The aim was to identify, among 11 crystals that contain hafnium, a crystal whose minimum direct gap equals 3.40 eV to within 0.10 eV. Calculations at the HSE06 level were run with VASP for one candidate at a time.

From earlier calculations, the following values of mean nearest-neighbour distance are available for the candidates.

\begin{tabular}{lrr}
\hline
candidate & structure & mean nearest-neighbour distance (Å) \\
\hline
Ca2HfSe4 & I4/mmm & 2.638 \\
HfGeO3 & cubic perovskite & 2.197 \\
HfIrSb & half-Heusler & 2.715 \\
BaHfN2 & P4/nmm & 2.224 \\
Ba2HfTiO6 & P4/mmm & 2.167 \\
HfPb2Se4 & I4/mmm & 2.669 \\
HfCd4SiO8 & P2/m & 2.034 \\
Li2HfF6 & P-31m & 2.006 \\
ZrHf2TiO8 & C2/m & 2.008 \\
Ca2HfTiO6 & P4/mmm & 2.102 \\
HfS2 & Pca2\_1 & 2.516 \\
\hline
\end{tabular}

The selection is guided by earlier results for crystals that contain hafnium, in which a larger mean nearest-neighbour distance mostly went with a smaller minimum direct gap.

For Ca2HfSe4, calculated first, the result was 1.01 eV.

The value falls short of the target. Accordingly, BaHfN2, whose mean nearest-neighbour distance is smaller at 2.224 Å, was calculated next and yielded 2.33 eV.

A result below the target was obtained, so Ca2HfTiO6 was selected, having a smaller mean nearest-neighbour distance of 2.102 Å. The calculation gave 3.70 eV.

A linear estimate from the last two results placed the target at a mean nearest-neighbour distance of about 2.129 Å. The nearest candidate left was Ba2HfTiO6 (2.167 Å), which gave 3.45 eV.

This crystal is therefore the one that was sought, and the search is ended.